For CsLaNF (R3m), runs with CHGNet 0.3.0 in the chgnet package were used to locate the strain along [11-20] under uniaxial stress that gives a transverse strain of 1.135 % ± 0.090 %. Results exist for the settings -3, -1.5, +1.5 and +3 % only. Intermediate settings were not computed.

At -1.5 %, the initial calculation yields 0.683 %. As a crystal that is stretched in one direction usually shrinks across it, and the value obtained so far was too low, the search continued with -3 %. The result was 1.151 %.

The result is close enough to 1.135 %, so no further runs are needed. The search took two runs. For reference, interpolation between the runs gives about -2.95 % for exactly 1.135 %.